The candidates are 12 crystals of four elements. The goal is a mean nearest-neighbour distance of 2.1180 Å, within 0.0300 Å. We calculate the mean nearest-neighbour distance of one candidate after another, with PBEsol in VASP 6.6.1.

The table below gives the known mean atomic mass of each candidate.

| candidate | structure | mean atomic mass (u) |
|---|---|---|
| CdGeCS | Pmm2 | 57 |
| Ni2Ru2SiGe3 | Pm | 71 |
| VMo2Si2N5 | R3m | 37 |
| GaIn3As3P | Pm | 84 |
| Al5SbAsP3 | Pm | 42 |
| La4SeSO4 | P2/m | 73 |
| Y2Sc5AlN8 | C222 | 34 |
| Zn5TeSeS3 | Imm2 | 63 |
| ScHf2AgO6 | I-42m | 61 |
| NbAl2SbO8 | Cm | 33 |
| MnCoW2O8 | P2 | 51 |
| Hg5PbSe4S2 | Cm | 133 |

The rule for crystals of four elements is simple. A higher mean atomic mass mostly comes with a larger mean nearest-neighbour distance. So mean atomic mass guides the search.

Start with Ni2Ru2SiGe3. The result is 2.3697 Å.

That is too high. So a crystal with a lower mean atomic mass is next: VMo2Si2N5, with 37 u. It gives 1.9772 Å.

Linear estimate for the mean atomic mass: about 49 u. Nearest remaining candidate: MnCoW2O8, with 51 u. Result: 1.8942 Å.

The result for MnCoW2O8 moved away from the target. This goes against the rule of thumb. So the mean atomic mass is not all that counts. The search goes on. As the result falls short of the target, the next candidate has a higher mean atomic mass. Zn5TeSeS3 (63 u) yields 2.3866 Å.

Draw a straight line through the last two results. It meets the target at a mean atomic mass of about 56 u. So we try CdGeCS, whose mean atomic mass is 57 u. It gives 2.1149 Å.

This crystal matches the target. The search ends.